## Going through crystals of four elements to match a volume per atom

The goal is to find, among 9 crystals of four elements, one with a volume per atom of 13.814 Å³ to within 0.700 Å³. We compute the volume per atom candidate by candidate, using PBEsol in VASP 6.6.1. For every candidate, we already know the mean atomic mass, listed here:

```
candidate    structure  mean atomic mass (u)
ZrTiVN3           Imm2                    39
Ga5BSb2N4         P3m1                    55
LaLuSc2O6        P-3m1                    50
Sc3Ga2InN6          C2                    39
Zn3Cd3Se2S4       P3m1                    68
Ga7As2P3N2          Cm                    54
SnPbTeSe        P2_1/m                   133
LuYNi4Si4         C2/m                    61
Zn5CdTe5Se        P3m1                    96
```

Because earlier results for crystals of four elements show a higher mean atomic mass mostly paired with a larger volume per atom, the mean atomic mass guides which candidate to try. Our first calculation is for Ga7As2P3N2, which comes to 17.842 Å³. The value is too high. A crystal with a lower mean atomic mass is taken next, ZrTiVN3 (39 u), and gives 9.946 Å³. From a straight line through the last two results, we'd want a mean atomic mass around 46 u. That points to LaLuSc2O6 (50 u), with a result of 13.881 Å³. Here we have it: this crystal is the one we wanted.